The question is which of 8 crystals that contain oxygen has a band gap of 1.93 eV, within 0.08 eV. The band gap is calculated with PBEsol+U in FLEUR MaX-R8.1, one candidate at a time. The geometries come from a prior relaxation with PBEsol.

The mean atomic mass of each candidate is already known and is listed below.

| candidate | structure | mean atomic mass (u) |
|---|---|---|
| MgAl2O4 | spinel | 20.32 |
| MnO | R-3m | 35.47 |
| ZnAl2O4 | spinel | 26.19 |
| Sr2NiMoO6 | Fm-3m | 42.59 |
| Ba2NiMoO6 | Fm-3m | 52.53 |
| Al2CoO4 | spinel | 25.27 |
| CdAl2O4 | spinel | 32.91 |
| BaSrNiMoO6 | F-43m | 47.56 |

For crystals that contain oxygen, earlier results show a smaller band gap mostly in those with a higher mean atomic mass. The search follows this. The search begins with CdAl2O4, whose band gap is 2.72 eV. Since the value is too high, the next choice is Sr2NiMoO6, whose mean atomic mass is higher at 42.59 u. The result is 1.89 eV. This is the crystal I was looking for, so the search ends here.